Al7Cu (C2/m): pressure required for a target volume per atom

The pressure is sought at which Al7Cu (C2/m) has a volume per atom of 15.50 Å³, within 0.05 Å³, using calculations with MACE-MPA-0 in MACE 0.3.16. No settings other than 0, 1.5, 3 and 6 GPa were accessible to the calculations.

A first calculation at 0 GPa gives 15.77 Å³. It is known that pressure lowers the volume per atom. As the current value is too high, the next run uses 1.5 GPa and gives 15.49 Å³. The search thus ends after two runs, the target of 15.50 Å³ being met within the tolerance.